The target is a work function of 4.66 eV, with a tolerance of 0.04 eV, among 11 films that contain silicon. Each candidate is calculated in turn with r2SCAN in VASP. Each candidate's mean nearest-neighbour distance comes from earlier calculations and is shown in the following table.

```
candidate,crystal structure,film,mean nearest-neighbour distance (Å)
HfNi2Si2(100),I4/mmm,5.6 Å,2.3243
NiSi(001),P2_13,4.5 Å,2.2712
HfPdSi(001),Pnma,11.3 Å,2.5581
LaRhSi3(100),I4mm,6.4 Å,2.5299
W2Si3Ge(010),Amm2,6.9 Å,2.5204
YbSi(001),Cmcm,7.7 Å,2.7189
ZrSi(001),Pnma,10.6 Å,2.5744
YRu2Si2(100),I4/mmm,6.2 Å,2.4965
ZrIr2MoSi2(100),Pmn2_1,3.8 Å,2.4712
Zr3Ru2MoSi3(010),Amm2,5.9 Å,2.5547
NiPdSi2(110),Pmm2,9.1 Å,2.3420
```

The choice of candidates follows a pattern seen in earlier results for films that contain silicon: a larger mean nearest-neighbour distance mostly comes with a smaller work function. A first calculation for NiSi(001) yields a work function of 4.80 eV. That is too high, so a crystal with a larger mean nearest-neighbour distance comes next: HfNi2Si2(100), with 2.3243 Å. It gives 4.65 eV. Here the search is complete. This is the crystal that matches 4.66 eV.